### Adjusting the pressure to bring Si5C3 (Pm) to a target density

Aim: find the pressure at which Si5C3 (Pm) has a density of 3.420 g/cm³ (tolerance 0.010 g/cm³). Method: PBEsol, run in Quantum ESPRESSO. We are restricted to 0, 3, 6 and 12 GPa. Any other setting cannot be run.

Run 1, at 0 GPa, gives 3.177 g/cm³. As the value is too low and pressure raises the density, the search moves to 6 GPa. This gives 3.303 g/cm³. The last two runs, joined by a straight line, meet the target at roughly 11.6 GPa. Using 12 GPa, the nearest available, gives 3.414 g/cm³. This is close enough to 3.420 g/cm³, so the search ends here, after three runs.

The table below gives every run, in the order carried out.

```
pressure (GPa),density (g/cm³)
0,3.177
6,3.303
12,3.414
```